The biaxial strain in the (001) plane at which the mean nearest-neighbour distance of GaIn3As4 (P-43m) reaches 2.62 Å, within 0.01 Å, is sought by calculations with PBE in CP2K. Calculations are available for -1.5, 0, +1.5 and +3 % only.

The search is started at −1.5 %, which gives 2.58 Å. So far the value is too low. +1.5 % is tried next, since stretching a crystal usually moves its atoms apart. It gives 2.60 Å. The last step went the right way but not far enough, so +3 %, further on, is tried next. It gives 2.62 Å. This is within the tolerance, and the search is ended.